**Tuning the in-plane stress of RuO4 (C2/c) by biaxial strain in the (100) plane**

For RuO4 (C2/c), the biaxial strain in the (100) plane is adjusted until the in-plane stress comes to -0.40 GPa, within 0.04 GPa. The in-plane stress is calculated with rev-vdW-DF2 in VASP. Runs are available only at -1.5, -0.75, +0.75 and +1.5 %.

At +0.75 %, the first run gives 0.17 GPa. So far the result is too high. Because more stretching needs more tensile stress, the search moved to -0.75 %. That run gave -0.20 GPa. A linear estimate from the last two runs puts the target near -1.56 %. The closest setting is -1.5 %, which gives -0.43 GPa. No further runs are needed. The tolerance is met.